### Which of the crystals that contain lanthanum reaches a target density

Among 11 crystals that contain lanthanum, we look for a crystal whose density equals 6.55 g/cm³ within 0.10 g/cm³. Each candidate is calculated in turn with SevenNet-0 in SevenNet.

The following table gives the mean atomic mass of each candidate, available before the search.

| candidate | structure | mean atomic mass (u) |
|---|---|---|
| La2TiBiO6 | R3 | 63.07 |
| LaTiAl2O6 | P4/mmm | 33.67 |
| LaYGa2O6 | P-3m1 | 46.33 |
| LaMnAs | P4/nmm | 89.59 |
| LaCN2F | Cmcm | 39.59 |
| LaY3Te4O4 | C2 | 81.67 |
| LaRu3Si2 | P6/mmm | 83.05 |
| La2TiNiO6 | Fm-3m | 48.04 |
| La2PdPtBi2 | R3m | 166.21 |
| La3Y3Ta2O14 | Pm | 57.70 |
| CsLaGe2O6 | P4/mmm | 51.31 |

In earlier results for crystals that contain lanthanum, the density is mostly higher where the mean atomic mass is higher. This guides which candidate we examine next. We start with CsLaGe2O6, whose density comes out at 6.94 g/cm³. Since the result is too high, the next candidate has a lower mean atomic mass. For LaCN2F (39.59 u), we obtain 4.88 g/cm³. The last two results place the target at a mean atomic mass of about 49.09 u on a straight line. Nearest among the remaining crystals is La2TiNiO6 (48.04 u), which gave 6.54 g/cm³. This crystal therefore matches the target of 6.55 g/cm³, and the search stops after three runs.